Biaxial strain in the (10-10) plane and the mean nearest-neighbour distance of AlCuO2 (P6_3/mmc)

This search looked for the biaxial strain in the (10-10) plane that brought the mean nearest-neighbour distance of AlCuO2 (P6_3/mmc) to 1.894 Å, within 0.002 Å, using r2SCAN calculations in the unnamed code. Only -0.8, 0, +0.8 and +1.6 % were available as settings for the runs.

At 0 %, the first result was 1.872 Å. At this point the result was too low. It is known that stretching a crystal usually moves its atoms apart, so the search moved to +1.6 %. This gave 1.893 Å. That value was close enough to 1.894 Å, and the search stopped there, having taken two runs.